Question: which biaxial strain in the (010) plane brings the strain normal to the plane of Si2SnO6 (C2) to −0.30 %, within 0.06 %? We use PBE calculations in VASP to find out. You can run the calculation at -2.4, -1.2, +1.2 and +2.4 %, but at no other setting.

First we calculate at +2.4 %. This gives −0.47 %. The current value is too low. Because a crystal that is stretched in a plane usually gets thinner across it, the next setting is −1.2 %. This run gives 0.35 %.

We draw a straight line through the last two results. It meets the target at about +1.7 %. We run at +1.2 %, the closest setting we have, and get −0.26 %. We are close enough to −0.30 % now, so we stop. In total we made three runs.